Selection of a crystal from crystals of two elements for a set maximum zone-centre phonon frequency without LO shift

The question addressed was which of 11 crystals of two elements would have a maximum zone-centre phonon frequency without LO shift of 459.7 cm⁻¹ with a tolerance of 10.0 cm⁻¹. Calculations with PBE in CP2K 2026.2 were performed on one candidate at a time.

The table below gives the mean nearest-neighbour distance of every candidate, as known from previous calculations.

| candidate | mean nearest-neighbour distance (Å) |
|---|---|
| Al3Te4 (Fd-3m) | 2.74 |
| InCu (P4/mmm) | 2.88 |
| NiP2 (C2/c) | 2.21 |
| ScAg (CsCl type) | 2.98 |
| Ag3Ru (Cu3Au type) | 2.89 |
| Ni2Si (antifluorite) | 2.30 |
| WSe3 (ReO3 type) | 2.47 |
| SnPb3 (P-4m2) | 3.01 |
| AlMo3 (Pm-3n) | 2.56 |
| Li2O (Pn-3m) | 1.82 |
| RuS2 (Pnnm) | 2.30 |

Earlier work on crystals of two elements had shown a general tendency for a larger mean nearest-neighbour distance to accompany a lower maximum zone-centre phonon frequency without LO shift, and the search followed this tendency. The first calculation, for SnPb3, yielded 131.2 cm⁻¹. To raise the result, a candidate with a smaller mean nearest-neighbour distance was selected, namely Ni2Si (2.30 Å). It gave 387.9 cm⁻¹. A linear estimate based on the last two results gave a mean nearest-neighbour distance of about 2.10 Å. The candidate NiP2, with 2.21 Å, was closest and resulted in 451.3 cm⁻¹. The value agreed with the target of 459.7 cm⁻¹, so this crystal was taken as the one sought.